We sought, among 12 crystals that contain gallium, a crystal with a formation energy of −0.709 eV/atom to within 0.100 eV/atom. Candidates were calculated one after another with r2SCAN using the unnamed plane-wave code. As a starting point, the table below lists the mean nearest-neighbour distance of each candidate as obtained in earlier calculations.

| candidate | mean nearest-neighbour distance (Å) |
|---|---|
| NaGa2AgTe4 (I-4) | 2.7023 |
| AlGaIn3Sb5 (R3m) | 2.7408 |
| Ga2InBAs4 (P3m1) | 2.3427 |
| GaInP2 (R-3m) | 2.6180 |
| Al2GaAg3Se6 (C2) | 2.4737 |
| Ga2GeTe (I-42d) | 2.5151 |
| Y2Sc3GaN6 (C2/m) | 2.2332 |
| LaGaNi2Si (I4mm) | 2.4916 |
| ScAlGa2O6 (P1) | 1.8514 |
| Ba6AlGaO10 (I-42m) | 2.2027 |
| ScAlGaBiO6 (R3) | 1.9782 |
| AlGa2SbP2 (Imm2) | 2.4319 |

For crystals that contain gallium, earlier results indicate that the formation energy is mostly higher where the mean nearest-neighbour distance is larger. The search made use of this relation. For Y2Sc3GaN6, the first candidate, the calculation yields −1.688 eV/atom. The value lies below the target. The next candidate, LaGaNi2Si, has a larger mean nearest-neighbour distance of 2.4916 Å and gives −0.668 eV/atom. As this value matches the target within the tolerance, the search ends with this crystal, after two runs in total.